To find the thickness of a film with (10-10) faces giving HgSe (wurtzite) an electron affinity of 4.445 eV (tolerance 0.040 eV), a series of PBEsol calculations was carried out in GPAW 26.7.0. The settings open to calculation are limited to 3.8, 7.5, 11.3 and 15.1 Å.

A first run at 7.5 Å yields 4.731 eV. This is too high, and a single run does not show which way to move, so a second run is made at 11.3 Å. It gives 4.969 eV. Reversing direction, the next run at 3.8 Å gives 4.418 eV. That is close enough to the target of 4.445 eV, and the search stops after three runs.

Each calculation mentioned above appears in the following table, ordered as it was run.

```
thickness (Å)  electron affinity (eV)
7.5                             4.731
11.3                            4.969
3.8                             4.418
```